**Finding the biaxial strain in the (11-20) plane that gives CoCuSn2 (P-3m1) the wanted mean nearest-neighbour distance**

At which biaxial strain in the (11-20) plane does the mean nearest-neighbour distance of CoCuSn2 (P-3m1) reach 2.5532 Å, within 0.0010 Å? I ran r2SCAN calculations in GPAW to find out. The runs are limited to the following settings: -1.5, -1, -0.5 and 0 %.

The first calculation, at -1.5 %, gives 2.5375 Å.

Stretching a crystal usually moves its atoms apart. Given that the value is too low, -0.5 % is the sensible next setting, and it gives 2.5539 Å.

This one is inside the tolerance, and the search ends with two runs.